We search 12 crystals that contain nitrogen for one with a band gap of 2.897 eV, within 0.100 eV, and calculate each candidate in turn with PBE in GPAW 26.7.0. A relaxation with LDA provides the crystal structures for these calculations. The following table gives the mean atomic mass, known in advance, for each candidate.

```
candidate     structure  mean atomic mass (u)
TaNbN2             Imm2                    75
TaNO             P2_1/c                    70
KNO3               Pnma                    20
Sc2AlGaIn2N6         C2                    42
TaNb3CN3           P4mm                    64
Ga3AlN4              Cm                    37
Nb3CN2              R32                    53
Mo2N           I4_1/amd                    69
Si3N4             Fd-3m                    20
ScAlN2             R-3m                    25
Cu2BrN               C2                    55
NbN           rock salt                    53
```

Earlier results for crystals that contain nitrogen show that those with a higher mean atomic mass mostly have a smaller band gap. We use this to guide the choice.

We start with TaNb3CN3, which gives 0.000 eV. We need a higher result, so we take KNO3, with a lower mean atomic mass of 20 u. The calculation gives 2.919 eV. So this crystal is the one we look for, found after two runs.